Finding the thickness of a film with (11-20) faces that gives ZnSiN2 (P3m1) a target ionisation energy

At which thickness of a film with (11-20) faces does the ionisation energy of ZnSiN2 (P3m1) reach 5.34 eV, within 0.02 eV? We answer this with PBE calculations in VASP. Keep in mind that the structures were not relaxed with the same method: the relaxation was done with PBEsol. We can only run the calculation at the following settings: 4.6, 6.1, 7.6 and 9.1 Å.

We begin with 4.6 Å, which gives 5.54 eV.

With the first run at one end of the range giving too high a value, the search can only continue toward the other end. The next step is 7.6 Å, which yields 5.16 eV.

Between 4.6 Å and 7.6 Å the result crosses the target, so we go to 6.1 Å and obtain 5.35 eV.

Since this lies within the tolerance, we stop here.